Searching films that contain gallium for a target surface energy

Which of 9 films that contain gallium reaches a surface energy of 0.94 J/m² within 0.07 J/m²? I address this with r2SCAN calculations in the unnamed code, one candidate after another. The mean nearest-neighbour distance of each candidate is known from earlier calculations and is listed in the table below.

| candidate | crystal structure | film | mean nearest-neighbour distance (Å) |
|---|---|---|---|
| LiGaAu(110) | half-Heusler | 6.4 Å | 2.525 |
| Ga2In3As5(11-20) | R3m | 6.3 Å | 2.517 |
| Ga2InAsP2(010) | Imm2 | 18.0 Å | 2.403 |
| Ti2GaC(10-10) | P6_3/mmc | 13.2 Å | 2.249 |
| Sc2GaN3(100) | Cmc2_1 | 16.1 Å | 2.003 |
| Al5GaN6(10-10) | P31m | 9.4 Å | 1.842 |
| AlGa3As2P2(010) | Cm | 9.8 Å | 2.366 |
| Al4GaAsP4(11-20) | R3m | 5.8 Å | 2.346 |
| GaCuO2(10-10) | R-3m | 6.0 Å | 1.830 |

For films that contain gallium, earlier results indicate that the surface energy is mostly lower where the mean nearest-neighbour distance is larger. This guides my choice.

I begin with Ga2In3As5(11-20) and find a surface energy of 0.61 J/m².

The result falls short of the target. I therefore choose AlGa3As2P2(010), whose mean nearest-neighbour distance is smaller at 2.366 Å, and obtain 0.84 J/m².

Following a straight line through the last two results, the target should lie near a mean nearest-neighbour distance of 2.300 Å. The closest remaining candidate, Al4GaAsP4(11-20) at 2.346 Å, gives 1.03 J/m².

I stopped the search once no untried candidate remained with mean nearest-neighbour distance between 2.346 Å and 2.366 Å, the range implied by my results and by the search rule. In total I made three runs. The closest I came was Al4GaAsP4(11-20)'s 1.03 J/m².